To find which of 14 crystals of two elements has a mean nearest-neighbour distance of 2.6748 Å within 0.0300 Å, I calculated the mean nearest-neighbour distance for one candidate at a time with TM in VASP.

The table below gives the known mean atomic mass of each candidate.

\begin{tabular}{lrr}
\hline
candidate & structure & mean atomic mass (u) \\
\hline
NiMo3 & Pm-3n & 86.6 \\
TiCu & P4/nmm & 55.7 \\
MnCd2 & P4/mmm & 93.3 \\
Ag12W & Im-3 & 113.7 \\
CuAg2 & I4/mmm & 93.1 \\
Mo3Sn & Pm-3n & 101.6 \\
SiS2 & I-42d & 30.7 \\
Nb4Al3 & P6/mmm & 64.7 \\
MgF2 & rutile & 20.8 \\
AgPd3 & Cmmm & 106.8 \\
AlOs3 & Fm-3m & 149.4 \\
Sn7C & P-43m & 105.4 \\
HfBe2 & P6/mmm & 65.5 \\
BP & R-3m & 20.9 \\
\hline
\end{tabular}

Earlier results for crystals of two elements show that those with a higher mean atomic mass mostly have a larger mean nearest-neighbour distance. That is a useful guide when choosing the next candidate.

1. I started with MnCd2, which gives 2.7567 Å.
2. We are above the target, so I chose NiMo3, which has a lower mean atomic mass (86.6 u). The calculation gives 2.4983 Å.
3. We are below the target, so I chose CuAg2, which has a higher mean atomic mass (93.1 u). The calculation gives 2.6835 Å.

So this crystal is the one, found after three runs.